Using the pressure to reach a given maximum zone-centre phonon frequency without LO shift for AsCl3 (R-3)

At what pressure does the maximum zone-centre phonon frequency without LO shift of AsCl3 (R-3) reach 413 cm⁻¹, to within 1 cm⁻¹? We answer this with calculations using HSE06+D3 in VASP. The set of available settings is limited to 0, 1.5, 3 and 6 GPa.

A first run at 1.5 GPa yields 409 cm⁻¹. The value is too low. A second run, at 0 GPa, is needed to see which direction helps, and it gives 413 cm⁻¹. As this falls within the tolerance, we stop the search, having made two runs in total.